This search finds the pressure for which the mean nearest-neighbour distance of ZnCu2GeSe4 (I-42m) equals 2.33 Å within 0.01 Å. Calculations: LDA, SIESTA 5.4.2. The search is limited to 0, 2, 4 and 6 GPa. Runs at other settings are not possible.

At 0 GPa, the first run gives 2.39 Å.

Because pressure usually brings the atoms closer together, a result that is too high calls for a move toward 4 GPa. That run gives 2.35 Å.

A straight line through the last two points gives about 6.0 GPa. The nearest available setting is 6 GPa. It yields 2.33 Å.

The result meets the tolerance. We stop here.

All runs described above are listed here in order.

\begin{tabular}{lr}
\hline
pressure (GPa) & mean nearest-neighbour distance (Å) \\
\hline
0 & 2.39 \\
4 & 2.35 \\
6 & 2.33 \\
\hline
\end{tabular}